Which strain along [010] under uniaxial stress brings the mean nearest-neighbour distance of Hf2TiIrSi4 (Pm) to 2.4978 Å? We accept results within 0.0010 Å. Each run is done with VASP at the r2SCAN level. Runs are only possible at -2.25, -1.5, -0.75 and 0 %.

Starting point: 0 %. This gives 2.5055 Å. So far the result is too high. From physics, stretching a crystal usually moves its atoms apart. The next setting is chosen on the side this points to. -0.75 % gives 2.5003 Å.

The last change helped but did not reach the target. We go further, to -1.5 %, and get 2.4948 Å. No setting reaches the target of 2.4978 Å. The results for -1.5 % and -0.75 % lie on either side of it. Neither is within the tolerance. The closest is -0.75 %, with 2.5003 Å. A straight line between the two results reaches the target at about -1.09 %.